The question for RbLiTa2O6 (Fm-3m) is at which pressure its change in volume per atom reaches -3.47 %, within 0.20 %. We are answering it with PBEsol calculations in VASP. Runs are only possible at 2.5, 5, 7.5 and 10 GPa.

First up is the run at 5 GPa, which gives -2.29 %.

Since the value is too high and one run can't show the direction, we checked 7.5 GPa as well, which gives -3.33 %.

With that inside the tolerance, we can stop. The search used two runs altogether.